### Finding the pressure that gives ZrO2 (fluorite) a chosen minimum direct gap

This search looks for the pressure that gives ZrO2 (fluorite) a minimum direct gap of 3.790 eV, to within 0.006 eV. Each run is a PBE calculation in GPAW. The possible settings are 0, 2, 4 and 6 GPa. Values between them were not calculated.

The first run, at 4 GPa, gives 3.836 eV. This is too high. One run does not show which way to go. A second run is made at 0 GPa. It gives 3.778 eV.

Since the target lies between the values at 0 GPa and 4 GPa, the next setting is 2 GPa. It yields 3.807 eV. The search ended without a suitable setting. The settings 0 GPa and 2 GPa are neighbours, and the target lies between their results. Neither result is within the tolerance. The closest is 0 GPa, with 3.778 eV. Linear interpolation places the target of 3.790 eV at about 0.8 GPa.